At which biaxial strain in the (001) plane does the density of AuPtGe7Sn (P1) reach 8.951 g/cm³, within 0.020 g/cm³? To answer this, calculations with PBEsol in CP2K are run at several settings. Runs can be made at -4.5, -3, -1.5 and 0 %, but not at values in between or beyond these.

The search opens with a run at 0 %, and the result is 8.590 g/cm³. The result up to this point is too low. It is known that stretching a crystal usually lowers its density, so the setting has to be shifted accordingly, and with −1.5 % the calculation gives 8.704 g/cm³.

Drawing a straight line through the two latest results, we expect the target near −4.7 %. We therefore run at −4.5 %, the closest setting available, and obtain 8.941 g/cm³. That is within the tolerance around the target of 8.951 g/cm³, which brings the search to an end.

To close this part, the table below summarizes every run in the sequence in which it was carried out.

```
strain (%)  density (g/cm³)
0                     8.590
−1.5                  8.704
−4.5                  8.941
```